Among 15 crystals that contain lanthanum, we look for a volume per atom of 22.3 Å³ within 0.7 Å³. Candidates are run one after another with PBE in VASP.

Each candidate's mean atomic mass is known beforehand and given below.

```
candidate     structure  mean atomic mass (u)
La2Mn3Al9          Cmcm                  49.0
La2TiRuO6           R-3                  52.3
La3Mn2Sn7          P2/m                 113.1
La2Al4Ni3Ag3       Amm2                  73.8
La2AgPbSb4        P-4m2                 135.0
La4Co12Ge         Im-3m                  78.6
La2YScO6          P-3m1                  50.8
LaMg2In9          P-3m1                 101.7
LiLa2ZnTl2        P-6m2                 126.5
LaTiSO6            P312                  35.0
La3NiIr8       P6_3/mmc                 167.8
LaCo2BP            Cmcm                  59.7
La2CdSn            Amm2                 127.2
LaMg2B           P6_222                  49.6
La3Ga2Co2          Pbcm                  96.3
```

Among crystals that contain lanthanum, a higher mean atomic mass has mostly gone with a larger volume per atom in earlier results, and the search uses this as a guide.

1. For LaTiSO6, the first candidate, the result is 12.5 Å³.
2. The value lies below the target. Next is La3Ga2Co2, whose mean atomic mass of 96.3 u is higher, and it gives 22.4 Å³.

That matches the target of 22.3 Å³, and the search among crystals stops here.